Which of 11 crystals of space group P3m1 has a Fermi velocity of 6.676 ×10⁵ m/s, within 0.100 ×10⁵ m/s? Runs with PBE in Quantum ESPRESSO test one candidate at a time. These calculations start from structures relaxed with another method, PBEsol. Each candidate's mean atomic mass is already available:

```json
[
  {"candidate": "Co2NiRu", "mean atomic mass (u)": 69.41},
  {"candidate": "HfMoCN", "mean atomic mass (u)": 75.11},
  {"candidate": "NiTeSe", "mean atomic mass (u)": 88.42},
  {"candidate": "MnCoRu2", "mean atomic mass (u)": 79.00},
  {"candidate": "GaInTeSe", "mean atomic mass (u)": 97.78},
  {"candidate": "RhIr2Mo", "mean atomic mass (u)": 145.82},
  {"candidate": "SiPbAs2", "mean atomic mass (u)": 96.28},
  {"candidate": "TaVCN", "mean atomic mass (u)": 64.48},
  {"candidate": "CoNiPd", "mean atomic mass (u)": 74.68},
  {"candidate": "Co2RhRu", "mean atomic mass (u)": 80.46},
  {"candidate": "MnCoNi2", "mean atomic mass (u)": 57.81}
]
```

Earlier data on crystals of space group P3m1: mean atomic mass and Fermi velocity mostly rise together. So a higher mean atomic mass points to a higher Fermi velocity. This guides the selection. NiTeSe is calculated first. The Fermi velocity is 5.468 ×10⁵ m/s. This is too low. The next choice is SiPbAs2, whose mean atomic mass is higher, at 96.28 u. It gives 6.713 ×10⁵ m/s. This crystal meets the target. The search is complete.